We searched for the biaxial strain in the (0001) plane at which the volume per atom of RbYS2 (R-3m) equals 27.02 Å³ to within 0.04 Å³. All runs used PBEsol as implemented in VASP 6.6.1. The calculations are limited to -0.8, 0, +0.8 and +1.6 %.

A first calculation at 0 % yielded 26.42 Å³. So far the result is too low. It is known that stretching a crystal usually gives it more volume. The search therefore moves to +0.8 %. There the value is 26.71 Å³. A straight line through the last two runs reaches the target at about +1.66 %. The nearest available setting is +1.6 %, which gave 27.00 Å³. This lies within the tolerance of the target value. No further runs are needed.